**Pressure and the band gap of Si5Ge (Imm2)**

For Si5Ge (Imm2), the pressure is sought that gives a band gap of 0.367 eV to within 0.007 eV. Each setting is evaluated with LDA in CP2K. Because the runs were restricted to 0, 2, 4, 6 and 8 GPa, intermediate settings are not considered here.

A first calculation is made at 0 GPa and gives 0.497 eV. Because the opening run at the extreme end of the range already produced a value above the target, the search could move in one direction only. At 4 GPa the result was 0.427 eV. From a straight line through the latest two points, the target is expected at about 7.4 GPa. The next run therefore uses 8 GPa, the closest available setting, and yields 0.363 eV. That value is acceptable, and the search is complete.